# Screening crystals of space group I-42m for a given effective electron mass

The aim is to find, among 12 crystals of space group I-42m, one with an effective electron mass of 0.31 mₑ, to within 0.04 mₑ. Candidates are calculated one after another with LDA, using VASP 6.6.1.

The table below collects the band gap for every candidate, as found in earlier calculations.

```
candidate	band gap (eV)
SrLi2GeS4	1.88
NaAg2SbS4	0.51
YScAl2O6	2.95
AlGa6InAs8	0.53
ZnCu2SiSe4	0.43
Zn2AlAgS4	1.86
NaNbAg2S4	0.72
Al2Ga2P3N	0.77
CsRb2TaO8	3.37
NaAg2PS4	1.49
Mg2GaAgTe4	1.20
SrCaSn2O6	2.41
```

Among crystals of space group I-42m, a larger band gap has mostly gone with a larger effective electron mass in earlier results. The search uses this to pick candidates.

For Zn2AlAgS4, the first candidate, the result is 0.19 mₑ. The result is too low. We move to a crystal with a larger band gap, SrCaSn2O6 (2.41 eV), which gives 0.32 mₑ. That matches the target 0.31 mₑ within the tolerance, and the search ends after two runs.